A search of crystals of space group P312 that contain oxygen for a prescribed elastic constant C13

Calculations with PBE in VASP are made, one candidate after another, to find which of 10 crystals of space group P312 that contain oxygen reaches an elastic constant C13 of 19 GPa within 2 GPa.

Previous calculations have established the mean nearest-neighbour distance of all candidates. The values are collected in the table that follows.

\begin{tabular}{lr}
\hline
candidate & mean nearest-neighbour distance (Å) \\
\hline
LiPdClO6 & 1.80 \\
KAuSeO6 & 1.96 \\
LiPtClO6 & 1.84 \\
CdMoSnO6 & 2.01 \\
BaNbAsO6 & 1.99 \\
NbPbAsO6 & 1.97 \\
CaNbAsO6 & 1.95 \\
LiNiIO6 & 1.94 \\
TaPbAsO6 & 1.97 \\
SrNbAsO6 & 1.97 \\
\hline
\end{tabular}

The selection is guided by a trend found earlier for crystals of space group P312 that contain oxygen: those with a larger mean nearest-neighbour distance tend to have a higher elastic constant C13.

The search begins with LiNiIO6. Its elastic constant C13 is calculated to be 13 GPa.

As the result falls short of the target, the next candidate should have a larger mean nearest-neighbour distance. KAuSeO6, with 1.96 Å, gives 19 GPa.

This value agrees with the target of 19 GPa within the tolerance, so this crystal is the one sought.